We want the biaxial strain in the (0001) plane at which the volume per atom of AlIn3As3N (P3m1) reaches 24.021 Å³, within 0.060 Å³, and we find it with r2SCAN calculations in VASP. The runs are limited to -1.2, 0, +1.2 and +2.4 %, and nothing in between.

We begin with 0 %, which gives 23.593 Å³. Right now we are too low. Here the physics helps: stretching a crystal usually gives it more volume. That points us to +2.4 %, which gives 24.400 Å³. We take a linear estimate through the last two runs: about +1.3 %. The nearest available setting, +1.2 %, gives 24.007 Å³. That falls inside the tolerance around the target, and we are done after three runs.